### Finding the strain along [1-100] under uniaxial stress that gives Bi2Te2Se (R3m) a chosen transverse strain

The transverse strain of Bi2Te2Se (R3m) is to be brought to 0.519 %, within 0.050 %, by a suitable choice of strain along [1-100] under uniaxial stress. The calculations use PBE+D3(BJ) in VASP. Calculations can be run only at the settings -1.6, -0.8, +0.8 and +1.6 %, so the answer has to be taken from among these values.

Starting at +1.6 %, the calculation gives -0.533 %. Here the value is too low, and a crystal that is stretched in one direction usually shrinks across it. This points to +0.8 % as the next setting, which yields -0.270 %. A linear estimate from the last two results places the target near -1.60 %, so the next run is at -1.6 %, the closest setting. It gives 0.545 %. Since this falls within the tolerance, the search is complete after three runs.